At which pressure does the isotopically pure lattice thermal conductivity at 300 K of NaF (rock salt) reach 21 W/(m K), within 1 W/(m K)? We answer this with PET-OMAD-S+D3(BJ) calculations in UPET. Runs can be performed at 0, 1.5, 3 and 4.5 GPa, but not at any intermediate setting.

A first run at 1.5 GPa gives 17 W/(m K). The value is below the target. A second run at 4.5 GPa is needed to find the direction, and gives 25 W/(m K). A linear estimate from the last two results points to about 3.0 GPa, so we run at 3 GPa and obtain 21 W/(m K). This lies within the tolerance, which completes the search.